For TaAlGe2O6 (P4/mmm), the density should come to 6.79 g/cm³, within 0.06 g/cm³. Calculations with CHGNet 0.3.0 in the chgnet package determine the pressure needed. Calculations are available only at the following settings: 0, 5, 10 and 20 GPa.

Starting at 0 GPa, the run gives 6.34 g/cm³. The value so far is too low. Since pressure raises the density, the next run moves to 5 GPa, which gives 6.50 g/cm³.

Drawing a straight line through the last two results puts the target near 14.1 GPa. At the nearest setting, 10 GPa, the result is 6.66 g/cm³. The last step did not go far enough. At 20 GPa the result is 6.95 g/cm³. No available setting reaches the tolerance. The results for 10 GPa and 20 GPa, which are neighbours, lie on either side of the target of 6.79 g/cm³. Choosing the closer one gives 10 GPa with 6.66 g/cm³. On a straight line between them the target lies at about 14.5 GPa.